This memo sets out a search among 12 crystals of space group F-43m for a density of 9.8 g/cm³ within 0.2 g/cm³, calculating one candidate at a time with PBEsol in GPAW.

The following table gives the known mean atomic mass for every candidate.

| candidate | mean atomic mass (u) |
|---|---|
| NaScHfTiO6 | 39.0 |
| NaTlGeF6 | 46.0 |
| BaNaCeSbO6 | 51.8 |
| Fe2CoGe | 60.8 |
| TiAlCuIr | 82.7 |
| MnNiRhPb | 105.9 |
| CaHfFe4 | 73.7 |
| GeCO4 | 24.8 |
| GaCu2Ag | 76.2 |
| BaNaCePO6 | 42.7 |
| BaNaCeAsO6 | 47.1 |
| LiLu4ScS8 | 72.0 |

The selection draws on earlier results for crystals of space group F-43m, in which a higher mean atomic mass has mostly been accompanied by a higher density. First candidate: BaNaCeAsO6, giving a density of 5.8 g/cm³. This is below the target, so a crystal with a higher mean atomic mass was chosen next: TiAlCuIr, whose mean atomic mass is 82.7 u. It gives 9.9 g/cm³. This is the crystal sought, and the search ends after two runs.